My aim in this section is to find the pressure at which Li2TaSbO6 (P4/m) attains a band gap of 3.474 eV, to within 0.030 eV. The calculations were done with HSE06@PBE, using GPAW. The atomic positions and cell shapes are those obtained by an earlier relaxation with PBE. The available data are limited to the settings 0, 3, 6 and 12 GPa.

At 0 GPa, the starting point, the result is 3.322 eV.
I began at one end of the range of settings, and the result there was too low. All remaining candidates lie on the opposite side, so the second run uses 6 GPa. It gives 3.601 eV.
On a linear estimate from the last two runs, the target lies at about 3.3 GPa. The next run was therefore at 3 GPa, which is as close as the settings allow, and it gives 3.466 eV.
That is close enough to 3.474 eV, and the search is complete.